For HfSn3O8 (P-4m2), the pressure is varied until the band gap comes to 2.998 eV within 0.050 eV. Runs use GPAW 26.7.0 with HSE06@PBE. Before these calculations, each structure was relaxed with PBE. Runs are possible only at 0, 4, 8 and 16 GPa.

The first run, at 0 GPa, gives 2.512 eV. The first run was made at an end of the range, and its value falls short of the target. This leaves settings on one side only, and 8 GPa, run next, gives 2.824 eV. The last two runs give a linear estimate of about 12.5 GPa, so the next run is at 16 GPa, the nearest available setting. It gives 3.093 eV. The results for 8 GPa and 16 GPa bracket 2.998 eV, and no setting lies between them. Both miss the tolerance. 16 GPa is the closer, at 3.093 eV. A straight line through the two results crosses the target at about 13.2 GPa.